Density of Si3GeO8 (P-4) as a function of biaxial strain in the (001) plane

We want the biaxial strain in the (001) plane at which Si3GeO8 (P-4) has a density of 2.484 g/cm³, to within 0.005 g/cm³. The runs below use PBEsol in VASP 6.6.1. For this question, the choice is limited to 0, +0.8, +1.6 and +2.4 %, since those are the only settings at which runs are possible.

The first run, at 0 %, gives 2.576 g/cm³. The current value is too high, and stretching a crystal usually lowers its density. This points to +0.8 % as the next setting. The run gives 2.546 g/cm³. From a linear estimate through the last two points, the target should be reached at roughly +2.45 %. Running at the nearest setting, +2.4 %, gives 2.485 g/cm³. This falls inside the tolerance, so no further runs are needed. In total the search took three runs.